### Looking among films with (11-20) faces for one with the wanted surface energy

Which of these 9 films with (11-20) faces has a surface energy of 0.40 J/m², within 0.05 J/m²? To find out, I calculate the surface energy for one candidate at a time with PET-OMat-S in UPET.

Here is the mean nearest-neighbour distance of each candidate, as known from earlier calculations:

```
candidate,crystal structure,film,mean nearest-neighbour distance (Å)
AlInAsP(11-20),R3m,12.2 Å,2.459
ZnNiSn2(11-20),P-3m1,6.2 Å,2.559
AlIn4Sb5(11-20),R3m,9.1 Å,2.811
TaSiC2(11-20),R3m,6.4 Å,1.895
CdPbTeS(11-20),R3m,4.2 Å,2.626
Co3Ge2(11-20),P-6m2,7.8 Å,2.362
GaInSbN(11-20),R3m,9.7 Å,2.175
ZnTe(11-20),wurtzite,6.4 Å,2.619
GeSnSeS(11-20),R3m,8.0 Å,2.571
```

The choice was guided by earlier results for films with (11-20) faces, where those with a larger mean nearest-neighbour distance mostly had a lower surface energy.

I started with AlInAsP(11-20), which gave 0.50 J/m². Too high, so the search moved to a larger mean nearest-neighbour distance. The next candidate, ZnNiSn2(11-20) with 2.559 Å, gave 0.78 J/m². The result for ZnNiSn2(11-20) did not follow the rule of thumb and moved away from the target. The mean nearest-neighbour distance is clearly not the only thing that matters, so I kept going. Since the result is above the target, I moved to a larger mean nearest-neighbour distance and took AlIn4Sb5(11-20) (2.811 Å), which gave 0.37 J/m². Since that is close enough to 0.40 J/m², this crystal is the one the search was meant to find, and the search ends after three runs.